Our task is to find the strain along [110] under uniaxial stress at which ZnCu2SiTe4 (I-42m) has a volume per atom of 26.340 Å³, within 0.030 Å³. We shall do this by running PBEsol calculations in VASP 6.6.1. Runs are possible at -3, -1.5, 0, +1.5 and +3 %, and at no other settings in between or beyond these.

The first run, at 0 %, gives 26.046 Å³. So far the value is too low. Since stretching a crystal usually gives it more volume, the next setting to try is +3 %, which gives 26.341 Å³.

That is close enough to the target of 26.340 Å³, and we can stop. If we interpolate between runs, the value would be exactly 26.340 Å³ at roughly +2.99 %.